The question is at which biaxial strain in the (001) plane the in-plane stress of CsKH2F4 (I422) reaches 0.70 GPa, within 0.07 GPa. Calculations with r2SCAN in VASP 6.6.1 answer it. Only the settings -1.5, -0.75, +0.75 and +1.5 % are available for runs.

At -0.75 %, the first run gives -0.35 GPa.

Status: the value is too low. Known relation: more stretching needs more tensile stress. Next setting: +0.75 %. Result: 0.35 GPa.

A straight line through the last two runs reaches the target at about +1.50 %. The nearest available setting is +1.5 %. It gives 0.69 GPa.

This lies within the tolerance. The search ends after three runs.